### The minimum direct gap of crystals that contain aluminium and a search for a chosen value

My aim was to find a crystal among 14 crystals that contain aluminium with a minimum direct gap of 4.122 eV, allowing a deviation of 0.100 eV. Each candidate was calculated separately with PBE in the unnamed code. From earlier calculations, I already knew the formation energy of each candidate. These values are listed here:

```
candidate   structure  formation energy (eV/atom)
AlInSiGeO7         P1                       -2.20
Sr2NbAlO6      P4/mmm                       -2.94
ScAlB2N4        P-42m                       -0.75
Y2ScAlN4       I4/mmm                       -1.34
Al5BiSb4        I-4m2                       -0.12
ScAlBi2O6          R3                       -2.06
Sr4VAlO8         C2/m                       -2.81
ZnAlInO4          R3m                       -2.01
YScAl2O6        P-3m1                       -3.21
Al2O3            C2/m                       -2.97
AlGa3In2P6       P3m1                       -0.36
AlIn2N3          C2/m                        0.01
Al4SbAs2P          Cm                       -0.41
Sc4Al3InN8       C2/m                       -1.26
```

My choice was guided by a trend in earlier results for crystals that contain aluminium: those with a higher formation energy mostly have a smaller minimum direct gap. The search started with AlInSiGeO7, whose minimum direct gap turned out to be 2.906 eV. To bring the result up, I went to YScAl2O6, which has a lower formation energy (-3.21 eV/atom). Its result was 4.137 eV. This crystal is the one I was looking for, so the search ended there.